We want to know at which share of Al replaced by Ga the maximum zone-centre vibration frequency of AlAgSe2 (P-4m2) comes to 269.34 cm⁻¹, give or take 6.00 cm⁻¹. The calculations were done with r2SCAN in the unnamed plane-wave code. I should say that runs are possible at 0, 33.3, 66.7 and 100 % and at nothing in between.

At 0 %, the first calculation gave 395.32 cm⁻¹. The first run was at one end of the available settings, and its result came out too high. That leaves only the settings on one side, so the next run used 66.7 %, which gives 355.21 cm⁻¹. That step went the right way but not far enough, so the next run was at 100 %, further on. It gave 266.38 cm⁻¹. This result is close enough to 269.34 cm⁻¹, so no further runs are needed. The search took three runs in total.